The aim was to find the biaxial strain in the (11-20) plane that brings the strain normal to the plane of TiTaSi2C4 (P3m1) to -0.87 %, within 0.10 %. I calculated it with PBE in GPAW 26.7.0. My runs can be set up at -1.6, -0.8, +0.8 and +1.6 % and nowhere else.

My first run was at +0.8 %, and the result is -0.46 %. So far the value is too high. Since a crystal that is stretched in a plane usually gets thinner across it, I moved to +1.6 %, which gives -0.86 %. This is within the tolerance, so I ended the search here.